Picking a crystal by its density from crystals that contain sulfur

Which of 14 crystals that contain sulfur has a density of 7.1 g/cm³, within 0.2 g/cm³? We calculate the density for one candidate at a time, with LDA in SIESTA.

The mean atomic mass of every candidate is already known:

```
candidate            mean atomic mass (u)
Ca3CS (Pm-3m)                          33
CdS (P3m1)                             72
Sb2TeSeS (Pm)                          96
WMoTe2S2 (P3m1)                       100
WMoS4 (P-6m2)                          68
TaMoS4 (Pmmn)                          68
ZrSn2Te3SeS2 (P3m1)                    95
MoSeS (P-6m2)                          69
Ag8SO3 (F-43m)                         79
CaCuSO (Pmmm)                          38
ZrTiS4 (P-4m2)                         45
ScSbS3 (C2/m)                          53
NiPtS2 (R3m)                           79
Bi2S2O (P4/nmm)                       100
```

Earlier results show a rule for crystals that contain sulfur: if the mean atomic mass is higher, the density is mostly higher too. The choice follows this rule. We start with ZrTiS4. Its density comes out as 4.0 g/cm³. The result is below the target, so we move to a higher mean atomic mass. The crystal Ag8SO3, at 79 u, gives 7.0 g/cm³. This is the crystal we were looking for.